Looking for the right longitudinal speed of sound among crystals of two elements

Which of these 10 crystals of two elements has a longitudinal speed of sound of 5.089 km/s, within 0.100 km/s? We find out by calculating longitudinal speed of sound for one candidate after another with SevenNet-0 in SevenNet. We already have the mean atomic mass for every candidate, listed below.

```
candidate	mean atomic mass (u)
V3Ni (Pm-3n)	53
MgSe (rock salt)	52
CoCu (C2)	61
Zr3Tl (Pm-3n)	120
FePt (P4/mmm)	125
NbC (WC type)	52
NbW3 (P2/m)	161
CuO (wurtzite)	40
WMo6 (R-3)	109
MoB2 (P6/mmm)	39
```

Earlier results for crystals of two elements show that those with a higher mean atomic mass mostly have a lower longitudinal speed of sound. We can use that to guide the choice.

First up is Zr3Tl: 3.584 km/s.

Since the result is below the target, we pick CoCu with its lower mean atomic mass of 61 u. That gives 5.043 km/s.

That matches the target of 5.089 km/s within the tolerance, so this crystal is the one we wanted.